Linear thermal expansion coefficient at 300 K search among crystals with the Heusler structure that contain tin

Search among 12 crystals with the Heusler structure that contain tin for a linear thermal expansion coefficient at 300 K of 9.00 ×10⁻⁶/K (tolerance 0.10 ×10⁻⁶/K). Each candidate run separately, PET-OMAD-S in UPET. Earlier calculations give the following shear modulus for the candidates.

| candidate | shear modulus (GPa) |
|---|---|
| YCu2Sn | 33 |
| LuRu2Sn | 77 |
| ZrNi2Sn | 48 |
| LuNi2Sn | 43 |
| ScPd2Sn | 37 |
| YAu2Sn | 15 |
| ScNi2Sn | 55 |
| LiPd2Sn | 17 |
| YPd2Sn | 27 |
| Ni2AgSn | 33 |
| MgNi2Sn | 49 |
| HfNi2Sn | 52 |

The choice of candidates relies on earlier results for crystals with the Heusler structure that contain tin, in which a higher shear modulus has mostly come with a smaller linear thermal expansion coefficient at 300 K.

Start with MgNi2Sn: 16.27 ×10⁻⁶/K.

Above target, so higher shear modulus next: LuRu2Sn, shear modulus 77 GPa, gives 9.06 ×10⁻⁶/K.

Accepted as the crystal looked for. Total: two runs.